Using RPBE+D3 in GPAW, candidates from 16 crystals that contain gallium are calculated one after another to find a band gap of 1.354 eV, within 0.070 eV.

For each candidate, the formation energy is already known from earlier calculations:

```
candidate	formation energy (eV/atom)
AlGaPN (Pmc2_1)	-0.543
GaSe (P6_3/mmc)	-0.624
Al2GaInSe6 (P1)	-0.740
GaP (wurtzite)	-0.431
GaSe (zinc blende)	-0.247
Ga3As2P (Imm2)	-0.386
GaTlTeSe (R3m)	-0.288
GaP (zinc blende)	-0.440
GaSe (R3m)	-0.625
GaInSb2 (P3m1)	-0.136
GaSe (P6_3mc)	-0.624
GaSe (rock salt)	-0.438
Li2LaGa (Heusler)	-0.378
GaP (rock salt)	-0.063
Al2GaInO6 (R3)	-2.220
GaInO3 (R32)	-1.593
```

Guiding the choice is a trend seen in earlier results for crystals that contain gallium, where a higher formation energy mostly goes with a smaller band gap.

1. The search opens with GaSe (P6_3mc), which gives 0.784 eV.
2. The value lies below the target, so the search turns to a lower formation energy and takes Al2GaInSe6, at −0.740 eV/atom. This gives 1.351 eV.

Its value matches the target of 1.354 eV within the tolerance, so the search ends here.